## Search over isotropic strain for a chosen volume per atom of KMgF3 (cubic perovskite)

The target was a volume per atom of 12.50 Å³ for KMgF3 (cubic perovskite), within 0.06 Å³, reached by varying the isotropic strain. The calculations used PBEsol in the unnamed plane-wave code. Runs were possible only at -3, -2.4, -1.8, -1.2, -0.6 and 0 %.

The search started at 0 %, which gave 12.72 Å³. The last value came out too high. As a stretched lattice has more volume per atom, the appropriate side was clear, and −1.8 % produced 12.04 Å³. A linear estimate from the last two runs put the target near −0.58 %. The run at −0.6 %, the closest setting available, gave 12.49 Å³. The result fell inside the tolerance, so no further runs were made. The search took three runs.